This section records a search for the biaxial strain in the (0001) plane at which the band gap of CaSnPbCl6 (P312) equals 2.89 eV to within 0.01 eV. All runs used PBEsol in GPAW. The answer has to come from runs at -2.4, -1.2, 0, +1.2 and +2.4 %, as I cannot run at any other setting.

The first run, at -1.2 %, gives 2.85 eV. Too low, but from one run alone I could not tell which way to move. A second run at -2.4 % gives 2.89 eV. That result lies close enough to the target of 2.89 eV, and the search stops after two runs.